**Biaxial strain in the (001) plane as a route to a target minimum direct gap in HfO2 (rutile)**

Calculations with G0W0@PBE in ABINIT 10.8.3 are used to find the biaxial strain in the (001) plane at which HfO2 (rutile) has a minimum direct gap of 5.647 eV. A deviation of up to 0.009 eV is accepted. Relaxation of the structures was done earlier, using PBEsol. The search is limited to the settings -0.8, 0, +0.8 and +1.6 %, since runs are possible there and nowhere else.

A first run at 0 % gives 5.754 eV. The result is too high, but a single run does not show the direction. The next run, at -0.8 %, gives 5.815 eV. A linear estimate from the last two runs points to about +1.40 %. The closest setting on offer is +1.6 %. It gives 5.645 eV. That meets the target within the tolerance, so the search finishes with three runs.